I look among 12 crystals with the wurtzite structure for one with a formation energy of -0.76 eV/atom, to within 0.06 eV/atom. Each candidate is calculated in turn with TPSS in VASP. Table of volume per atom for the candidates, taken from earlier calculations:

| candidate | volume per atom (Å³) |
|---|---|
| MoN | 11.784 |
| BN | 5.972 |
| ZnS | 20.045 |
| AlSb | 29.897 |
| CdTe | 36.143 |
| ZnSe | 23.312 |
| InN | 15.997 |
| CdSe | 29.781 |
| AlN | 10.532 |
| ZnTe | 29.077 |
| BeO | 6.978 |
| TaN | 13.067 |

For crystals with the wurtzite structure, earlier results suggest that the formation energy is mostly higher where the volume per atom is larger. I pick candidates on that basis.

First candidate: CdTe. Its formation energy comes out as -0.41 eV/atom.

Too high. I switch to a smaller volume per atom, choosing AlSb at 29.897 Å³: -0.13 eV/atom.

For AlSb the value went the wrong way despite its volume per atom, so the rule of thumb does not hold every time. The search continues. Since the value is too high, I pick ZnSe, whose volume per atom is smaller at 23.312 Å³. Result: -0.68 eV/atom.

The linear estimate from the last two results is a volume per atom of roughly 22.354 Å³. The closest remaining candidate is ZnS, at 20.045 Å³. Result: -0.77 eV/atom.

It matches -0.76 eV/atom within the tolerance, so this is the crystal I wanted.